For Zn2SiGeN4 (Pc), the biaxial strain in the (010) plane is sought at which the minimum direct gap equals 2.507 eV to within 0.040 eV. The runs are done with PBEsol in GPAW 26.7.0. The available settings are limited to -3, -1.5, 0, +1.5 and +3 %.

Starting at 0 % gives a value of 2.755 eV. Too high, but the direction is not yet known, so the next run is at -1.5 %. It gives 2.918 eV. The direction was wrong. On the other side, at +1.5 %, the result is 2.519 eV. This is within the tolerance. The search ends after three runs.